# Biaxial strain in the (001) plane needed for a chosen in-plane stress in PbTe (rock salt)

This search uses MS2 in GPAW to find out at which biaxial strain in the (001) plane the in-plane stress of PbTe (rock salt) comes to -2.084 GPa, within 0.400 GPa. For this, the options are -3, -1.5, +1.5 and +3 %, with nothing outside that list.

We start at +3 %, which gives 3.119 GPa. So far the result is too high, and more stretching needs more tensile stress. That points to +1.5 %, and the run there gives 1.728 GPa. Drawing a straight line through the last two results puts the target near -2.6 %. We run the nearest available setting, -3 %, and get -4.711 GPa. A linear estimate from the last two runs points to about -1.2 %. The closest setting we can use is -1.5 %, and it gives -2.121 GPa. After four runs, the target is met at -1.5 %, where the result is -2.121 GPa.